Which of 11 crystals that contain tungsten has a mean nearest-neighbour distance of 2.634 Å, within 0.030 Å? The mean nearest-neighbour distance is calculated for one candidate at a time, with MACE-MPA-0 in MACE. The table below gives the mean atomic mass of each candidate, which is already known.

```
candidate   structure  mean atomic mass (u)
Zn3WN4             Pm                  54.5
TaCo6W          P-6m2                  89.8
Re7W3            P3m1                 185.5
WGeO5            Amm2                  48.1
Re2WMoO12        P4mm                  52.8
AlW3             R-3m                 144.6
TaW6N7            R-3                  98.7
Co2WMo           Cmmm                  99.4
Zr5WN6           C2/m                  60.3
WMo2            P-3m1                 125.2
Nb2W2Si7Ge         Pm                  68.6
```

Among crystals that contain tungsten, a higher mean atomic mass mostly goes with a larger mean nearest-neighbour distance. This follows from earlier results and guides the search.

The first candidate is Re2WMoO12. Its mean nearest-neighbour distance comes out at 1.859 Å. The value falls short of the target. AlW3, whose mean atomic mass is higher at 144.6 u, is calculated next. It gives 2.730 Å. A straight line through the last two results puts the target at a mean atomic mass of about 134.5 u. Of the candidates left, WMo2 comes nearest, with 125.2 u. It gives 2.703 Å. A linear estimate from the last two results gives a mean atomic mass of about 75.6 u. The closest remaining candidate is Nb2W2Si7Ge, at 68.6 u. It gives 2.617 Å. This crystal meets the target. The search took four runs.